The goal is a bulk modulus of 83.03 GPa, within 5.00 GPa. The candidates are 11 crystals of four elements. We calculate them one after the other with r2SCAN, using the unnamed code. For each candidate, the mean nearest-neighbour distance is known from earlier work. Here are the values.

```
candidate    structure  mean nearest-neighbour distance (Å)
Zn4TeSe2S        I-42m                                 2.41
ZnGeSbP     I2_12_12_1                                 2.45
AlGaInN3            Cm                                 1.94
TiNb2GeC4         P3m1                                 2.04
MgZr2N3Cl       P4/mmm                                 2.21
Mn2FeC6N6        P-31m                                 1.36
Li2In2SeS3          C2                                 2.46
Zn3Si2GeP6          C2                                 2.30
Ga2CuAgSe4         I-4                                 2.45
Al2GaAsP2         Imm2                                 2.38
ZnAlSeN            R3m                                 2.09
```

This rule holds for crystals of four elements in earlier results: if the mean nearest-neighbour distance is larger, the bulk modulus is mostly lower. It guides the search.

1. Candidate 1 is MgZr2N3Cl. We get a bulk modulus of 165.68 GPa.
2. The value is above the target. So the next crystal should have a larger mean nearest-neighbour distance. Li2In2SeS3 has 2.46 Å, and it gives 38.79 GPa.
3. The linear estimate for the mean nearest-neighbour distance is about 2.37 Å. No crystal left matches it exactly. Al2GaAsP2 comes closest with 2.38 Å and gives 84.61 GPa.

This value is close enough to 83.03 GPa. We have found our crystal.